For AlIn6As2P5 (R3m), we seek the biaxial strain in the (0001) plane at which the volume per atom comes to 26.4 Å³ within 0.1 Å³, using PBEsol calculations in Quantum ESPRESSO. Calculations are available only at -1.5, 0, +1.5 and +3 %, so the answer must be chosen from these settings.

A first calculation at 0 % yields 25.4 Å³. It is known that stretching a crystal usually gives it more volume. The present value is too low, so the search moves to +3 % and obtains 26.4 Å³. This meets the target of 26.4 Å³ within the tolerance, and no further runs are needed.